Among 8 crystals of space group P2/c, we seek one whose linear thermal expansion coefficient at 300 K is 4.21 ×10⁻⁶/K, to within 0.20 ×10⁻⁶/K. Runs in VASP 6.6.1 with PBEsol give the linear thermal expansion coefficient at 300 K candidate by candidate.

The table lists the formation energy of every candidate, taken from earlier calculations.

| candidate | formation energy (eV/atom) |
|---|---|
| NbInO4 | −2.3536 |
| YTaSe4 | −1.1036 |
| YTaO4 | −3.3742 |
| ScNbO4 | −3.1974 |
| YTaS4 | −1.3950 |
| NbGaO4 | −2.4408 |
| NbAlO4 | −2.9359 |
| TaInO4 | −2.4433 |

Earlier results on crystals of space group P2/c guide the selection. Where the formation energy is higher, the linear thermal expansion coefficient at 300 K is mostly larger as well. The candidate YTaS4 goes first and gives 7.77 ×10⁻⁶/K. Since the value is too high, we choose NbAlO4, whose formation energy is lower at −2.9359 eV/atom. Its result is 4.34 ×10⁻⁶/K. This crystal is the one the search looks for, and the search ends after two runs.